### Searching crystals of two elements for a chosen minimum direct gap

Among 12 crystals of two elements, we search for one whose minimum direct gap equals 1.98 eV to within 0.20 eV. Each candidate is calculated in turn with optB88-vdW in VASP.

Each candidate's mean nearest-neighbour distance is known from earlier calculations. These values are shown below.

| candidate | structure | mean nearest-neighbour distance (Å) |
|---|---|---|
| SnS2 | Fd-3m | 2.60 |
| SnS2 | P6_3mc | 2.61 |
| Li2S | antifluorite | 2.47 |
| ThTe2 | Pnma | 3.21 |
| Li2O | antifluorite | 2.00 |
| HfS2 | Fd-3m | 2.55 |
| GeC | P3m1 | 2.01 |
| BeO | wurtzite | 1.65 |
| Li2Te | antifluorite | 2.82 |
| Na2O | antifluorite | 2.39 |
| V2O5 | P2_1/m | 1.72 |
| Li2Se | antifluorite | 2.60 |

Among crystals of two elements, a larger mean nearest-neighbour distance has mostly gone together with a smaller minimum direct gap in earlier results, and the search makes use of this. The search starts with SnS2 (P6_3mc), whose minimum direct gap is found to be 1.33 eV. Since the value is too low, we move to a crystal with a smaller mean nearest-neighbour distance, namely HfS2 at 2.55 Å. Its result is 0.60 eV. The result for HfS2 moved away from the target, against the rule of thumb, so the mean nearest-neighbour distance is evidently not all that matters. The search continues. As the value is too low, the next candidate should have a smaller mean nearest-neighbour distance. For Na2O, with 2.39 Å, the calculation gives 2.10 eV. That crystal meets the target within the tolerance, so the search concludes here, having taken three runs.